For HfSeS (P3m1), what biaxial strain in the (0001) plane gives a maximum zone-centre phonon frequency without LO shift of 323.42 cm⁻¹ within 2.00 cm⁻¹? Calculations with PBE+D3(BJ), done in GPAW, will tell us. The calculations can only be run at the following settings: -3, -1.5, 0, +1.5 and +3 %.

Our first calculation is at 0 %. The result is 304.89 cm⁻¹. That is lower than we want. One run alone does not show which way the setting should change, so a second run follows at -1.5 %, giving 314.38 cm⁻¹. From a linear estimate based on the last two runs, about -2.9 % should reach the target. The closest setting available is -3 %, giving 323.71 cm⁻¹. This result meets the target within the tolerance, so we stopped the search at this point.